### Screening films with (10-10) faces by ionisation energy

Among 11 films with (10-10) faces, the aim is one with an ionisation energy of 5.8 eV, within 0.1 eV. Candidates are calculated one after another with HSE06 in VASP. The crystal structures had been relaxed with PBEsol before these calculations. Earlier calculations already give the band gap of every candidate. They are listed below.

\begin{tabular}{lrrr}
\hline
candidate & crystal structure & film & band gap (eV) \\
\hline
CdSe(10-10) & wurtzite & 7.5 Å & 2.23 \\
InSb(10-10) & wurtzite & 8.0 Å & 1.27 \\
MgZnSe2(10-10) & P6\_3mc & 3.5 Å & 3.60 \\
BN(10-10) & wurtzite & 13.2 Å & 5.26 \\
SiGe5C6(10-10) & P31m & 4.8 Å & 0.59 \\
Al4As3N(10-10) & – & 14 Å, N at the surface & 1.65 \\
Zn3Se2O(10-10) & – & 10 Å, O at the surface & 2.16 \\
Zn2TeSe(10-10) & – & 7 Å, Se at the surface & 2.87 \\
Al3GaIn2N6(10-10) & – & 9 Å, In at the surface & 2.19 \\
CuI(10-10) & wurtzite & 14.5 Å & 2.88 \\
AlAs(10-10) & wurtzite & 10.4 Å & 2.25 \\
\hline
\end{tabular}

Among films with (10-10) faces, a larger band gap has mostly gone with a higher ionisation energy in earlier results. That guided the choice here.

Al4As3N(10-10) comes first. The calculation gives 5.2 eV.

The value is too low, so a larger band gap is needed. Zn2TeSe(10-10), at 2.87 eV, gives 6.3 eV.

The linear estimate from the last two results is a band gap of about 2.32 eV. The closest remaining candidate is AlAs(10-10), at 2.25 eV, giving 5.8 eV.

This crystal is the one being sought, so the search ends after three runs.